The strain along [111] under uniaxial stress at which GaAs (zinc blende) reaches the target mean nearest-neighbour distance

The task is to determine the strain along [111] under uniaxial stress that brings the mean nearest-neighbour distance of GaAs (zinc blende) to 2.4549 Å ± 0.0004 Å, by calculations with PBEsol in Quantum ESPRESSO. Runs can be performed at 0, +1.2, +2.4 and +3.6 % and at no other settings.

A first calculation at +3.6 % yields 2.4603 Å.

So far the result is too high. It is known that stretching a crystal usually moves its atoms apart. The search therefore moves to +2.4 %, which gives 2.4575 Å.

A linear estimate from the last two results puts the target near +1.3 %. The closest setting available, +1.2 %, gives 2.4546 Å.

The target was 2.4549 Å. This result is within the tolerance, so no further run is needed.